Sought is the one among 10 crystals that contain carbon whose density equals 12.99 g/cm³ within 0.30 g/cm³. Each candidate is calculated in turn with PBEsol using VASP 6.6.1.

For each candidate, the table gives the known mean atomic mass.

| candidate | structure | mean atomic mass (u) |
|---|---|---|
| Sc3C2Br | P-3m1 | 39.80 |
| Ta3VW2C6 | P-6 | 86.13 |
| TaMoCN | P3m1 | 75.73 |
| Ti2C | I4_1/amd | 35.91 |
| TaNb5C6 | R32 | 59.80 |
| PdCN2 | P6_3/mmc | 36.61 |
| ZrNb4C2N3 | P-6m2 | 52.89 |
| ZrTaC2 | P-3m1 | 74.05 |
| SiCO4 | C2 | 17.35 |
| Si6Ge2Sn3C | P3 | 56.83 |

Earlier results for crystals that contain carbon show that those with a higher mean atomic mass mostly also have a higher density. This guides the choice of candidates. The search begins with Ti2C, which gives 4.58 g/cm³. Since the result is too low, the next candidate has a higher mean atomic mass. Ta3VW2C6, with 86.13 u, gives 12.85 g/cm³. This is the crystal that was looked for, and the search ends here.